### Tuning the isotropic strain to reach a chosen shortest interatomic distance for Ag (fcc)

For Ag (fcc), the question was which isotropic strain would bring the shortest interatomic distance to 2.965 Å, within 0.006 Å. Runs with PBE in the unnamed plane-wave code were made to settle it. Only -3, -2.5, -2, -1.5, -1, -0.5, 0, +0.5, +1, +1.5, +2, +2.5 and +3 % were open to calculation, so the answer had to be chosen from among these values.

The first run, at -1 %, gave 2.904 Å. Given a value that was too low, and given that stretching the lattice lengthens the bonds, the search moved to +0.5 %. The calculation returned 2.948 Å.

From the last two runs, a linear estimate put the target at about +1.08 %. The nearest setting we could use was +1 %. It gave 2.963 Å. With the result inside the tolerance around the target of 2.965 Å, the search finished after three runs.